**Selection from crystals of space group Cm by mean nearest-neighbour distance**

To find which of 14 crystals of space group Cm reaches a mean nearest-neighbour distance of 1.73 Å within 0.02 Å, the mean nearest-neighbour distance is calculated for one candidate after another with rev-vdW-DF2 in CP2K.

The table below lists the mean atomic mass already known for each candidate.

| candidate | mean atomic mass (u) |
|---|---|
| In2B2SbN3 | 51.88 |
| ZrHfTiTe2Se4 | 98.74 |
| NbWTe2S2 | 99.34 |
| In5Sb2As3 | 104.24 |
| Nb3SeS5 | 57.55 |
| NbW2Si5Ge | 74.85 |
| NbAsP | 66.27 |
| SbAsTe2Se | 106.17 |
| ReMoSe2S2 | 84.04 |
| Ge2TeS | 76.23 |
| Zr3W3C5 | 80.48 |
| NbSnSe2S2 | 72.28 |
| WSeS | 98.29 |
| Mo3SnTe6Se2 | 110.84 |

For crystals of space group Cm, previous results link a higher mean atomic mass to a larger mean nearest-neighbour distance in most cases, which informs the next choice. Run 1 is Zr3W3C5. Its mean nearest-neighbour distance is 2.13 Å. The result exceeds the target. Next is a crystal with a lower mean atomic mass, In2B2SbN3 (51.88 u), which gives 1.74 Å. This crystal meets the criterion, so no further candidates are checked.